For SrRuO3 (Pnma), the biaxial strain in the (100) plane that brings the density to 6.165 g/cm³ within 0.010 g/cm³ was sought through calculations with PET-OMat-S in UPET. No settings other than -2.4, -1.2, 0, +1.2 and +2.4 % can be used in the calculations.

A first run was made at +1.2 % and gave 6.241 g/cm³. The result up to this point was too high. This, together with the fact that stretching a crystal usually lowers its density, led to +2.4 % being calculated next, and 6.168 g/cm³ was obtained. This lies within the tolerance, and the search was ended after two runs.